The goal was to identify which of 9 crystals of the CdI2 type has a density of 8.38 g/cm³ to within 0.20 g/cm³. For this purpose, the density was calculated with PBE in VASP, one candidate after another.

For all candidates, the mean atomic mass is available in advance and is summarized below.

```
candidate,mean atomic mass (u)
Dy2H,109
Sr2Ru,92
CuI2,106
K2Au,92
RbSi2,47
Li2Cu,26
CuSb2,102
ReP2,83
Mg2O,22
```

Since earlier results for crystals of the CdI2 type show that a higher density is mostly found where the mean atomic mass is higher, the search was directed accordingly. For the first candidate, Mg2O, we obtain a density of 2.59 g/cm³. The value falls short of the target, and we therefore selected K2Au, whose mean atomic mass of 92 u is higher. Its calculation gives 2.92 g/cm³. As the value lies below the target, the search continued with Dy2H, which has a higher mean atomic mass of 109 u and gives 8.49 g/cm³. This candidate is accordingly the crystal in question, which brought the search to an end.